Our aim was to locate the biaxial strain in the (0001) plane at which MgCO3 (R-3c) has a band gap of 8.51 eV, allowing a deviation of 0.01 eV, and we did this through a series of GLLB-SC calculations in GPAW. We took the crystal structures as relaxed earlier with PBE. The calculations could only be carried out at 0, +1, +2 and +3 %, so the answer has to be read from these settings.

The search opened with a run at 0 %, which gave 8.46 eV. Since the first result was too low and had come from a setting at the edge of the range, every remaining candidate lay on a single side of it. The search moved to +2 %, and this run gave 8.54 eV. A linear estimate from the latest two points places the target at roughly +1.2 %, and the run at the nearest setting, +1 %, returned 8.51 eV. That is close enough to the target of 8.51 eV, and no further runs were needed.